The question is which strain along [010] under uniaxial stress gives MoO3 (P2_1/m) a band gap of 1.673 eV, with a tolerance of 0.007 eV. rev-vdW-DF2 calculations in VASP 6.6.1 settle it. Only the settings -0.5, 0, +0.5 and +1 % are available for calculation, and no values in between can be run.

The first run, at 0 %, gives 1.759 eV.
Since the result is too high and a single run says nothing about direction, −0.5 % is tried next. The result is 1.804 eV.
The last two runs, joined by a straight line, point to about +0.96 %. At +1 %, the nearest available setting, the result is 1.673 eV.
That result is within the tolerance, and the search stops after three runs.

The table below lists every run described above, in the order in which they were made.

| strain (%) | band gap (eV) |
|---|---|
| 0 | 1.759 |
| −0.5 | 1.804 |
| 1 | 1.673 |